Setting the band gap of CaCN2 (R-3m) by adjusting the pressure

The question here is at which pressure the band gap of CaCN2 (R-3m) reaches 6.63 eV, to within 0.02 eV. We answer it with GLLB-SC calculations in GPAW. The crystal structures were relaxed beforehand with r2SCAN. The set of possible runs is fixed: 0, 5, 10 and 20 GPa.

We start at 0 GPa, which gives 6.67 eV. The first setting tried sits at the edge of the range, and the result was too high. Only settings on one side are left to try. 5 GPa comes next and yields 6.63 eV. The result lies within the tolerance, which ends the search after two runs.